What share of Sn replaced by Ge gives SnO2 (rutile) the wanted mean nearest-neighbour distance

Question: at which share of Sn replaced by Ge does the mean nearest-neighbour distance of SnO2 (rutile) reach 1.8842 Å, within 0.0040 Å? I answer it with LDA calculations in CP2K. The settings available to me are 0, 25, 50, 75 and 100 %, and no others.

At 0 % the first run gives 2.0375 Å.

With the first run at an end of the range and its value too high, only settings on one side remain. I tried 50 % and got 1.8911 Å.

Closer, but not there yet. I go on to 75 %, which gives 1.8820 Å.

That is within the tolerance, so I stop here after three runs.